We search 12 crystals of space group P3m1 for one with a Fermi velocity of 10.65 ×10⁵ m/s to within 0.30 ×10⁵ m/s, computing each candidate in turn with r2SCAN in VASP. Prior relaxation of the structures used PBE. The mean atomic mass of each candidate is already known and listed below.

```
candidate  mean atomic mass (u)
Co2IN                     64.69
CoNiRu                    72.90
GeSnPbC                  102.64
ZrTaN2                    75.05
AlRuW                    103.96
FeCoNi                    57.82
InCuAg                    95.41
TiAl2Ag                   52.43
GaCuO2                    41.32
CrWN2                     65.96
Nb2CO                     53.46
InCuAu                   125.11
```

Prior data on crystals of space group P3m1 link a higher mean atomic mass with a higher Fermi velocity in most cases. This relation directs the search.

First, FeCoNi is calculated, yielding 2.99 ×10⁵ m/s. To raise the result, the search moves to a higher mean atomic mass with InCuAu (125.11 u), which gives 10.45 ×10⁵ m/s. This crystal meets the target of 10.65 ×10⁵ m/s within the tolerance, so the search stops here.